At which volume per atom does the pressure of Bi (Pm-3m) reach -1.5 GPa, within 0.7 GPa? Calculations with PBEsol in VASP 6.6.1 answer this. We can compute the crystal only at 25.116, 26.926, 29.44, 32.117, 33.503 and 34.793 Å³.

A first calculation at 32.117 Å³ yields 2.5 GPa.

So far the result is too high, and physics points the way: a smaller volume means a higher pressure. The search therefore tries 34.793 Å³ and obtains -1.8 GPa.

At 34.793 Å³, the result of -1.8 GPa lies within the tolerance, and the search ends after two runs.

Interpolating between the runs, exactly -1.5 GPa would fall at about 34.61 Å³.